The task is to determine the share of Ga replaced by In at which the band gap of AlGa3As2P2 (Pm) reaches 0.45 eV, within 0.02 eV. This is addressed by calculations with rev-vdW-DF2 in CP2K. Only the following settings can be evaluated: 0, 33.3, 66.7 and 100 %.

The search begins at 66.7 %, which gives 0.34 eV.

With the value too low and only one run available, the correct direction is unknown. A run at 33.3 % gives 0.44 eV.

The search ends at 33.3 %, where the value is 0.44 eV, within the tolerance of the target.